We search 9 crystals of space group P3m1 that contain arsenic for a lattice parameter a of 4.3935 Å, within 0.0300 Å, calculating one candidate at a time with PET-MAD-S 1.6 in UPET. The table below gives the known mean atomic mass of every candidate.

| candidate | mean atomic mass (u) |
|---|---|
| Ga6AsP5 | 54.01 |
| AlGa2BAs4 | 59.62 |
| Ga4AsP3 | 55.84 |
| Al3SbAsN | 48.61 |
| Ga3SbAsN | 69.98 |
| Ga3Sb3As2N4 | 65.03 |
| B3SbAsN | 40.52 |
| AlGa2As2P | 57.87 |
| GaSb3As4 | 91.84 |

Among crystals of space group P3m1 that contain arsenic, a higher mean atomic mass has mostly gone with a larger lattice parameter a in earlier results, and the search uses this.

Starting with AlGa2BAs4, we obtain a lattice parameter a of 3.8431 Å.

Too low. The next candidate should have a higher mean atomic mass, so we take GaSb3As4 (91.84 u). Its result is 4.7709 Å.

This is too high, so a crystal with a lower mean atomic mass is next: Ga3SbAsN, with 69.98 u. It gives 3.8540 Å.

No crystal meeting the condition was found in three runs. Taken together with the guiding rule, the results narrow the wanted mean atomic mass to the interval between 69.98 u and 91.84 u. The untried candidates all lie outside it, so the search ends. The closest value obtained was 4.7709 Å, for GaSb3As4.